### Biaxial strain in the (100) plane required for a given minimum direct gap of Cd4TeSeS2 (Amm2)

Calculations with r2SCAN in GPAW 26.7.0 determine which biaxial strain in the (100) plane brings the minimum direct gap of Cd4TeSeS2 (Amm2) to 0.820 eV, within 0.020 eV. The available settings are restricted to -1.6, -0.8, 0, +0.8 and +1.6 %.

At 0 %, the first calculation yields 0.746 eV.
Below target. To find the direction, the next run is made at -0.8 %, which gives 0.824 eV.
With this result inside the tolerance of the target, the search is complete.